Among 11 crystals that contain silicon, one is sought whose minimum direct gap lies within 0.1 eV of 5.0 eV. The minimum direct gap is obtained candidate by candidate from TPSS calculations in VASP. The crystal structures had previously been relaxed with PBEsol. For all candidates the mean atomic mass is available in advance:

\begin{tabular}{lr}
\hline
candidate & mean atomic mass (u) \\
\hline
SiTeO4 (Cmmm) & 37 \\
TiSiC2 (R3m) & 25 \\
Si2GeSnO8 (Cmm2) & 31 \\
Si6Ge (R3m) & 34 \\
Mg2SiO4 (Pnma) & 20 \\
CdMoSiO6 (P312) & 37 \\
SiGeSn2O8 (Pmmm) & 39 \\
Si2GeSnO8 (Pm) & 31 \\
SiO2 (rutile) & 20 \\
Si4SnC5 (P3m1) & 29 \\
SiC (zinc blende) & 20 \\
\hline
\end{tabular}

In earlier results for crystals that contain silicon, those with a higher mean atomic mass have mostly shown a smaller minimum direct gap. The search makes use of this.

Si2GeSnO8 (Pm) is taken first. Its minimum direct gap is 2.5 eV.

The value lies below the target, so Mg2SiO4, whose mean atomic mass of 20 u is lower, is calculated next, giving 4.9 eV.

This crystal meets the target within the tolerance and is the one sought, found after two runs.